The question considered is which biaxial strain in the (111) plane brings the minimum direct gap of SrH2 (fluorite) to 2.92 eV, with a tolerance of 0.01 eV. It is answered by PW91 calculations in FLEUR MaX-R8.1. Prior to these calculations, all structures had been relaxed using PBEsol. Results exist for the settings -2.4, -1.2, 0, +1.2 and +2.4 % only. Intermediate settings were not computed.

Starting at +1.2 %, the value obtained is 2.88 eV.

The result lies below the target. To establish the direction, a second calculation is performed at 0 %, which yields 2.85 eV.

A straight line through the last two runs reaches the target at about +2.8 %. The nearest available setting is +2.4 %, which gives 2.92 eV.

The result is close enough to 2.92 eV, so no further runs are needed. The search took three runs.